Exercise: which of 9 crystals of space group C2/m that contain oxygen has a band gap of 4.47 eV, within 0.10 eV? The band gap is calculated with HSE06 in the unnamed plane-wave code, one candidate at a time. The structures used here come from an earlier relaxation with PBEsol. We start from the mean atomic mass, which is known for all candidates:

```
candidate,mean atomic mass (u)
Ag2CO3,46.0
ZrGeO4,38.0
Na2CO3,17.7
Sc2InCu3O6,40.9
CaV2O6,26.4
Er2Si2O7,45.7
Cs2NaCuO2,64.1
Al2InCu3O6,38.0
ScIn2Cu3O6,46.8
```

What do earlier results tell us? For crystals of space group C2/m that contain oxygen, the band gap is mostly smaller when the mean atomic mass is higher. We pick candidates with this in mind.

First we calculate Ag2CO3. This gives 1.88 eV. This is too low. So we pick a crystal with a lower mean atomic mass: CaV2O6, with 26.4 u. It gives 4.46 eV. This matches the target of 4.47 eV, so this crystal is the answer.